### The mean nearest-neighbour distance of Al2CS (R-3m) as a function of thickness of a film with (11-20) faces: locating a target value

We want to find the thickness of a film with (11-20) faces at which Al2CS (R-3m) has a mean nearest-neighbour distance of 2.0442 Å, to within 0.0040 Å. The calculations are done with PBE in Quantum ESPRESSO 7.5. For this question, only the settings 4.8, 6.4, 8 and 9.6 Å are open to us in the runs.

The starting point is 9.6 Å, with a result of 2.1222 Å. The first run used a setting at one end of the available range, and its result came out too high. Only settings on one side are left to try, so the next run uses 8 Å. It gives 2.1096 Å. The direction was right, but the step was too short. The next run is at 4.8 Å, further on. It gives 2.0421 Å. Since this value is within the tolerance, we stop here, after three runs.